Question: at which biaxial strain in the (001) plane does the in-plane stress of Ga5As4P (I-4) reach 0.88 GPa, within 0.20 GPa? Answered by calculations with PET-OMat-S in UPET 0.3.1. Given: calculations can be carried out at -1.5, -0.75, +0.75 and +1.5 % and at no intermediate or further setting.

Run 1 (-1.5 %): -1.64 GPa. The value is too low. Given that more stretching needs more tensile stress, the appropriate next setting is +0.75 %. The run with +0.75 % gives 0.79 GPa. This is within the tolerance, and the search ends.